### A screen of crystals of space group I4/mmm for a chosen maximum zone-centre phonon frequency without LO shift

Using MACE-MPA-0 in MACE, we calculate the maximum zone-centre phonon frequency without LO shift of 12 crystals of space group I4/mmm one by one until a value of 403.00 cm⁻¹, within 20.00 cm⁻¹, is found. As a starting point, the table below gives the mean nearest-neighbour distance of each candidate, taken from earlier calculations.

```
candidate    mean nearest-neighbour distance (Å)
InCd2AsO2                                 2.3459
HfCr2N3                                   2.0127
LaCu2PS2                                  2.5331
Nb3Pd4                                    2.7325
ZrHf2CN2                                  2.2618
Ni2IrSi6                                  2.3781
Ti5C2N3                                   2.1081
TiGe2O6                                   2.0826
InCd2SbO2                                 2.3771
Sc2Ga4FeGe2                               2.5708
ThCo2Si2                                  2.4760
MnFe2                                     2.4592
```

The choice of the next candidate follows a tendency seen in earlier results for crystals of space group I4/mmm, where a larger mean nearest-neighbour distance mostly goes with a lower maximum zone-centre phonon frequency without LO shift. For Ni2IrSi6, the first candidate, the maximum zone-centre phonon frequency without LO shift comes out as 339.80 cm⁻¹. The value falls short of the target, so we turn to a smaller mean nearest-neighbour distance and calculate ZrHf2CN2 (2.2618 Å), which yields 484.09 cm⁻¹. From the last two results, a linear estimate suggests a mean nearest-neighbour distance of about 2.3272 Å. We therefore calculate InCd2AsO2, whose mean nearest-neighbour distance of 2.3459 Å is the closest left, and obtain 395.98 cm⁻¹. No further crystals need to be examined, since this one meets the target within the tolerance.